Which of 8 crystals that contain tin has a volume per atom of 15.5 Å³, within 0.6 Å³? The volume per atom is calculated for one candidate at a time, with PBE in the unnamed code. The following table lists the candidates with their mean atomic mass, known beforehand.

| candidate | structure | mean atomic mass (u) |
|---|---|---|
| AlSnH4 | P4/mmm | 25.0 |
| SnBi3O | P6/mmm | 152.3 |
| La2SnO4 | R-3m | 65.8 |
| Mg2Sn | Fm-3m | 55.8 |
| SnTe | wurtzite | 123.2 |
| Sc2SnS | P-3m1 | 60.2 |
| SnH2 | P6/mmm | 40.2 |
| SnSe | I4mm | 98.8 |

For crystals that contain tin, earlier results link the mean atomic mass and the volume per atom. A higher mean atomic mass mostly means a larger volume per atom. The choice of candidates follows this rule.

We start with Mg2Sn, which gives 26.4 Å³. Too high. A crystal with a lower mean atomic mass is next. AlSnH4 has 25.0 u and gives 11.2 Å³. By a linear estimate, the target needs a mean atomic mass of about 33.7 u. Among the remaining crystals, SnH2 is closest at 40.2 u. Its result is 21.3 Å³. The search ends without a match. From the results so far and the search rule, the wanted crystal should have a mean atomic mass between 25.0 u and 40.2 u. No untried candidate lies in that range. The closest result was that of AlSnH4, at 11.2 Å³.